Selecting a crystal by ionisation energy among films that contain zinc

Target: an ionisation energy of 5.94 eV within 0.05 eV. Candidates: 13 films that contain zinc. Calculations: r2SCAN, GPAW 26.7.0, one at a time. Earlier calculations give the following values of band gap for the candidates.

```
candidate          crystal structure    film  band gap (eV)
ZnTe(110)                zinc blende   4.3 Å          2.732
ZnCdSe2(11-20)                  P3m1  10.3 Å          2.014
CdZnS2(11-20)                   P3m1   7.9 Å          2.575
ZnHgSe2(11-20)                   R3m   4.1 Å          2.003
Zn2CdSeS2(100)                 I-4m2   5.9 Å          2.249
MgZn2Se3(010)                   Imm2  12.2 Å          2.559
Mg4ZnO5(100)                    C2/m   8.6 Å          0.527
ZnPbS2(11-20)                    R3m   5.8 Å          2.039
ZnGeN2(11-20)                    R3m   4.8 Å          0.776
Zn2HgTe3(11-20)                 P3m1   4.4 Å          2.197
Zn3SeS2(11-20)                  P3m1   5.8 Å          2.723
Zn2BeTeS2(010)                  Imm2   7.8 Å          1.938
ZnCd2TeSe2(11-20)               P3m1   6.6 Å          1.915
```

Trend for films that contain zinc from earlier results: larger band gap, mostly higher ionisation energy. The candidates are chosen accordingly.

1. First candidate: Zn3SeS2(11-20), with an ionisation energy of 6.14 eV.
2. Since the last result is too high, the next candidate has a smaller band gap: CdZnS2(11-20), at 2.575 eV, giving 6.38 eV.
3. Against the rule of thumb, CdZnS2(11-20) moved the result away from the target. Band gap alone does not decide, and the search goes on. Since the last result is too high, the next candidate has a smaller band gap: ZnHgSe2(11-20), at 2.003 eV, giving 5.87 eV.
4. The linear estimate for the band gap is about 2.082 eV, and of the remaining candidates ZnPbS2(11-20) comes nearest, with 2.039 eV. It gives 5.55 eV.
5. The result for ZnPbS2(11-20) moved away from the target, against the rule of thumb. So band gap is not all that counts. The search continues. Since the last result is too low, the next candidate has a larger band gap: MgZn2Se3(010), at 2.559 eV, giving 6.35 eV.
6. Estimate (straight line, last two results): band gap of 2.293 eV. Remaining candidate closest to it: Zn2CdSeS2(100), 2.249 eV. Result: 5.94 eV.

This meets the target of 5.94 eV, so the search ends with this crystal.